This search covers 10 films with (001) faces and targets an ionisation energy of 8.287 eV within 0.100 eV. The ionisation energy is calculated for each candidate in turn, with PBEsol in VASP 6.6.1. We start from the band gap of the candidates, as found in earlier calculations.

| candidate | crystal structure | film | band gap (eV) |
|---|---|---|---|
| CaSe(001) | rock salt | 5.9 Å | 2.32 |
| InSb(001) | Pa-3 | 7.9 Å | 0.48 |
| HfSnO4(001) | P2_1/c | 5.3 Å | 2.47 |
| Li2TiF6(001) | P4_2/mnm | 17.8 Å | 4.64 |
| Y2O3(001) | P-42_1c | 11.7 Å | 2.42 |
| Sn(001) | diamond | 6.5 Å, H-capped | 1.16 |
| SrCaSi(001) | Pnma | 13.5 Å | 0.30 |
| TaInO4(001) | P2/c | 10.3 Å | 2.70 |
| Na2S(001) | Pnma | 12.5 Å | 1.91 |
| La2O3(001) | P-3m1 | 18.1 Å | 3.90 |

We are guided by a trend from earlier results for films with (001) faces: a larger band gap mostly comes with a higher ionisation energy.

The first candidate is TaInO4(001), with an ionisation energy of 6.761 eV. The result is below the target. Next is La2O3(001), with a larger band gap of 3.90 eV, giving 5.529 eV. Against expectation, La2O3(001) moved the result away from the target. The band gap is clearly only part of the picture, and we continue. Since the value falls short, we try Li2TiF6(001), whose band gap is larger at 4.64 eV. It gives 8.318 eV. That matches the target of 8.287 eV, so this is the crystal sought.